**Selection of a crystal with a specified volume per atom from crystals of space group R3m**

The search concerned 9 crystals of space group R3m. A volume per atom of 19.0 Å³, with a tolerance of 0.6 Å³, was to be found, and the candidates were calculated one at a time at the WC level with Quantum ESPRESSO 7.5. For all candidates, the mean atomic mass was known beforehand. The values are given below.

| candidate | mean atomic mass (u) |
|---|---|
| GeTe | 100.1 |
| B2AsN | 27.6 |
| B2PN | 16.7 |
| TiSiC2 | 25.0 |
| B2SbN | 39.3 |
| Si2GeSn | 61.9 |
| BaSrNCl | 68.6 |
| AgPO3 | 37.4 |
| NaAgBrF | 57.4 |

Earlier results for crystals of space group R3m show that those with a higher mean atomic mass mostly have a larger volume per atom. This is used to guide the choice of candidates.

The search was started with GeTe. Its volume per atom was found to be 26.2 Å³. The value exceeds the target. Accordingly, Si2GeSn, whose mean atomic mass is lower at 61.9 u, was calculated next and yielded 24.0 Å³. Since the last result was too high, a candidate with a lower mean atomic mass was taken. For B2SbN (39.3 u), 11.9 Å³ was obtained. Drawing a straight line through the previous two results pointed to a mean atomic mass of about 52.6 u. Among those left, NaAgBrF (57.4 u) was closest. Its result was 19.1 Å³. This crystal is therefore the one that was sought, and the search is ended.